# Biaxial strain in the (010) plane needed for a target mean nearest-neighbour distance in SiGeSn2O8 (Cmm2)

Task: find the biaxial strain in the (010) plane at which the mean nearest-neighbour distance of SiGeSn2O8 (Cmm2) reaches 1.8556 Å, within 0.0020 Å. Calculations with rigid-ion Morse in LAMMPS 22 Jul 2025. Runs are available only at -3.6, -2.4, -1.2 and 0 %.

The first calculation, at 0 %, gives 1.8971 Å.

The result is too high, and stretching a crystal usually moves its atoms apart. That points to −2.4 %, which was run next and gives 1.8739 Å.

From a linear fit to the last two runs, target near −4.3 %. Closest setting −3.6 % gives 1.8564 Å.

This is within the tolerance around the target of 1.8556 Å, so the search ends here after three runs.